# Looking through crystals of the CsCl type for a given volume per atom

I used r2SCAN in VASP 6.6.1 to find which of 10 crystals of the CsCl type reaches a volume per atom of 11.5 Å³. The tolerance was 0.8 Å³, and each run covered one candidate.

The candidates and their known mean atomic mass:

| candidate | mean atomic mass (u) |
|---|---|
| LaAg | 123.39 |
| BiTe | 168.29 |
| BePd | 57.72 |
| PbTe | 167.40 |
| BBi | 109.89 |
| PbS | 119.63 |
| YN | 51.46 |
| CsI | 129.91 |
| PbSe | 143.09 |
| CuO | 39.77 |

Among crystals of the CsCl type, a higher mean atomic mass mostly goes with a larger volume per atom. That is what earlier results show. It guided my choice here.

The search began with LaAg. That gives 27.7 Å³.

The value is too high. Next came BePd, with a lower mean atomic mass of 57.72 u. That gives 11.2 Å³.

That settles it, after two runs in total.